## Matching a required mean nearest-neighbour distance within a set of crystals of space group P3m1 that contain phosphorus

This search looked for a crystal among 15 crystals of space group P3m1 that contain phosphorus whose mean nearest-neighbour distance was 2.43 Å to within 0.02 Å. Each candidate was calculated separately with PBE in GPAW 26.7.0. For each candidate, the mean atomic mass was known beforehand:

```
candidate   mean atomic mass (u)
GaInP2                     61.62
Al3BiSbP                   73.78
ZnSiP2                     38.85
Al3AsPN                    33.47
AlTlAsP                    84.31
AlIn2SbP2                  73.39
TaNbAsP                    94.94
Li3LaBiP                   66.61
ScAlP2                     33.47
Cd2PCl                     72.81
GaAlP2                     39.66
Al3AsP2                    36.30
Mg4SiSn3P8                 45.58
CoNiAsP                    55.88
Hg2PBr                    128.01
```

Earlier results for crystals of space group P3m1 that contain phosphorus showed that those with a higher mean atomic mass mostly had a larger mean nearest-neighbour distance. This guided the choice of candidates. ZnSiP2 was calculated first and gave 2.27 Å. Being too low, the value called for a crystal with a higher mean atomic mass. Li3LaBiP, at 66.61 u, was chosen and gave 2.74 Å. The last two results, joined by a straight line, suggested a mean atomic mass of about 48.30 u. The next run was therefore for Mg4SiSn3P8, at 45.58 u, and gave 2.42 Å. This crystal met the tolerance, and the search ended with it. In total, three runs were made.